The biaxial strain in the (10-10) plane giving AlInS3 (P6_3/mmc) a density of 3.792 g/cm³ (within 0.007 g/cm³) is sought. Each run uses PET-MAD-S 1.6 in UPET 0.3.1. Runs are available only at -2, -1, 0, +1 and +2 %.

Initial setting −1 %, result 3.860 g/cm³. Value so far is too high. Since stretching a crystal usually lowers its density, the next setting is +1 %, which gives 3.790 g/cm³. The result is close enough to 3.792 g/cm³. Search ends.